The question is simple to state: what share of P replaced by N gives AlP (zinc blende) a bulk modulus of 84.0 GPa, to within 6.0 GPa? Calculations with PBEsol in Quantum ESPRESSO provide the answer. For this question, I am limited to 0, 25, 50, 75 and 100 %.

My first run is at 50 %. The result is 124.5 GPa.

Since the result lies above the target and one run says nothing about the direction, I add a run at 100 %, which gives 201.5 GPa.

From the last two runs, a straight line suggests about 24 %. I take 25 %, the nearest available setting, which gives 104.1 GPa.

The linear estimate from the last two runs puts the target at about 10 %. The nearest setting I can use is 0 %, and there I get 86.9 GPa.

With this I have reached 84.0 GPa within the tolerance, after four runs in all.